### Selecting from crystals that contain mercury by transverse speed of sound

Which of 8 crystals that contain mercury has a transverse speed of sound of 1.75 km/s? A deviation of up to 0.04 km/s is accepted. The transverse speed of sound is computed with PET-OMat-S in UPET, for one crystal after another. Earlier calculations provide the starting data. The table lists the mean nearest-neighbour distance for each candidate.

```
candidate    structure  mean nearest-neighbour distance (Å)
GaCuHg2S4          I-4                               2.3850
Na4Li8HgPb3      Pm-3m                               2.9900
CdHg5Te6            Pm                               2.8827
Cd5Hg3SeS7         R3m                               2.5854
ZnHgSeS         P4/mmm                               2.7356
Mn2HgPb         P4/mmm                               2.9304
Li2HgI4          P-42m                               2.8043
Cd5Hg2TeS6         R3m                               2.5926
```

In earlier results for crystals that contain mercury, the mean nearest-neighbour distance and the transverse speed of sound mostly move in opposite directions. Candidates with a larger mean nearest-neighbour distance are therefore expected to have a lower transverse speed of sound. This guides the choice.

The first candidate is CdHg5Te6. Its transverse speed of sound comes out as 1.50 km/s. The result lies below the target. The search moves to a smaller mean nearest-neighbour distance. The next candidate is Li2HgI4, with 2.8043 Å. It yields 1.01 km/s. The rule of thumb fails for Li2HgI4, whose result moved away from the target. This shows that the mean nearest-neighbour distance does not explain everything. The search proceeds. Since the value is too low, the next crystal needs a smaller mean nearest-neighbour distance. GaCuHg2S4 has a mean nearest-neighbour distance of 2.3850 Å. Its calculated value is 1.99 km/s. The value exceeds the target. A crystal with a larger mean nearest-neighbour distance is chosen next: Cd5Hg3SeS7, at 2.5854 Å. It gives 1.73 km/s. With 1.73 km/s, Cd5Hg3SeS7 meets the target. In total, four runs were made.